Tuning the density of TiAl (WC type) by biaxial strain in the (0001) plane

For TiAl (WC type), the question is which biaxial strain in the (0001) plane gives a density of 3.774 g/cm³ within 0.008 g/cm³. Each run is a PBE calculation in VASP. The entries for this crystal cover -1, 0, +1 and +2 % and no other settings.

A first calculation at +1 % yields 3.674 g/cm³. The value so far is too low. Since stretching a crystal usually lowers its density, the next run uses -1 %, which gives 3.778 g/cm³. The result lies within the tolerance, and the search stops here. The runs, interpolated, place exactly 3.774 g/cm³ near -0.92 %.